The aim was to find the biaxial strain in the (100) plane at which the volume per atom of CrN (I4/mmm) reached 8.49 Å³ within 0.03 Å³. This was determined from PBEsol calculations in VASP 6.6.1. The grid of settings comprised -2.4, -1.2, 0, +1.2 and +2.4 % only.

The first run, at 0 %, gave 8.44 Å³.

The result was too low. It is known that stretching a crystal usually gives it more volume. The search therefore moved to +2.4 %, and this run gave 8.69 Å³.

The target was bracketed by 0 % and +2.4 %, and a run at +1.2 % in between gave 8.57 Å³.

Although the target of 8.49 Å³ fell between the results of the adjacent settings 0 % and +1.2 %, neither was within the tolerance. The nearest result was 8.44 Å³, obtained with 0 %. Interpolating linearly gave an estimate of about +0.5 % for the target.